**A target minimum direct gap sought across crystals of three elements**

This record addresses the following question: which of 11 crystals of three elements has a minimum direct gap of 1.819 eV, within 0.200 eV? The minimum direct gap is calculated for one candidate at a time with PW91 in GPAW 26.7.0. The geometries used here were obtained from an earlier relaxation with PBEsol.

The candidates and their known mean atomic mass are as follows.

```
candidate,mean atomic mass (u)
ZrTiO4 (I4_1/a),33.85
ZrTiO4 (R-3m),33.85
Si2N2O (Cmc2_1),20.04
ZrHfO4 (Cm),55.62
ZrTiO4 (I-4m2),33.85
AlInP2 (Pmn2_1),50.94
BaTiS3 (P3m1),56.28
MgCO3 (R-3c),16.86
AlIn3O6 (Cm),46.74
Zn2SeS (P3m1),60.45
NbAsO4 (Cmmm),38.64
```

In earlier results for crystals of three elements, the minimum direct gap was mostly smaller when the mean atomic mass was higher. This tendency is used to select among the candidates.

The first calculation, for NbAsO4, yields 0.613 eV. Too low, so the search moves to a lower mean atomic mass. ZrTiO4 (R-3m), with 33.85 u, gives 1.887 eV. The search is complete: ZrTiO4 (R-3m) reaches 1.887 eV, within the tolerance.